Using PBEsol in SIESTA, we calculate the lattice parameter b of TiAl2CoNi2 (Amm2) at several settings of the pressure, looking for the one that gives 4.004 Å within 0.004 Å. Runs are available at 0, 4, 8 and 12 GPa and at no other settings.

Starting at 0 GPa, the calculation returns 4.055 Å. The value so far is too high. We know that pressure usually shortens the lattice parameters, so the next setting to try is 8 GPa. It gives 4.006 Å. This lies within the tolerance, so we are done.